At which biaxial strain in the (0001) plane does the density of AlGaIn2O6 (P-6m2) reach 6.00 g/cm³, within 0.01 g/cm³? Calculations with MACE-MPA-0 in MACE answer this. Calculations can only be carried out at the following settings: -0.5, 0, +0.5 and +1 %.

The first run, at 0 %, gives 6.03 g/cm³. The value so far is too high. Since stretching a crystal usually lowers its density, the next setting to try is +1 %, which gives 5.96 g/cm³. From a straight line through the two latest points, the target should be near +0.43 %. At +0.5 %, the nearest possible setting, we get 6.00 g/cm³. This meets the target of 6.00 g/cm³ within the tolerance, and the search ends.